Which strain along [0001] under uniaxial stress brings the density of CdPbSeS (R3m) to 7.54 g/cm³, give or take 0.01 g/cm³? The answer comes from PBEsol calculations in ABINIT. At present, the runs are limited to -2, -1, 0, +1 and +2 %.

The first run, at +2 %, gives 7.45 g/cm³. It is known that stretching a crystal usually lowers its density. With the current value too low, the next setting is +1 %, and it gives 7.47 g/cm³. Following a straight line through the last two points, the target should be reached near −2.5 %. At −2 %, the closest available setting, the result is 7.54 g/cm³. Since this lies within the tolerance of the target, no further runs are needed.